This section looks for the strain along [001] under uniaxial stress that gives Ti4CN3 (Cmmm) a volume per atom of 9.70 Å³, allowing a tolerance of 0.01 Å³. The calculations were carried out with MACE-MPA-0 in MACE. Because the available runs cover just 0, +1.2, +2.4 and +3.6 %, the question can only be answered to the resolution of these settings.

At 0 %, the first calculation gives 9.64 Å³.

It is known that stretching a crystal usually gives it more volume. As the result up to this point was too low, this pointed towards +2.4 %, which gave 9.77 Å³.

The last two runs, joined by a straight line, point to about +1.1 %. At +1.2 %, the closest setting to that, the value is 9.70 Å³.

This is close enough to 9.70 Å³ to meet the tolerance, and so the search ended.